# Screening of crystals of space group I4/mmm by bulk modulus

One candidate at a time, MACE-MPA-0 calculations in MACE are used to find which of 12 crystals of space group I4/mmm reaches a bulk modulus of 93.8 GPa, to within 6.0 GPa. The volume per atom of each candidate, taken from earlier calculations, is listed below.

| candidate | volume per atom (Å³) |
|---|---|
| TaW3Si8 | 13.67 |
| CaC2 | 16.36 |
| Ni3Pt5Si8Ge8 | 16.58 |
| Ba3Bi2O6 | 19.96 |
| Ru2MoSi6 | 13.16 |
| Na5Au3O4 | 16.58 |
| BaPd2P2 | 19.31 |
| YAlIn2N4 | 12.49 |
| ThAl8Fe4 | 15.02 |
| Sc3Al2N5 | 10.49 |
| Al8CoCu2Ru | 16.05 |
| Hg4Pd5 | 18.14 |

In earlier results for crystals of space group I4/mmm, the bulk modulus is mostly lower where the volume per atom is larger. This was taken as a guide for the search among crystals of space group I4/mmm.

The first candidate is Ba3Bi2O6. Its bulk modulus comes out as 67.4 GPa. To raise the value, BaPd2P2 is calculated (volume per atom 19.31 Å³, smaller): 97.7 GPa. With this result the search ends, since this crystal is the one being looked for.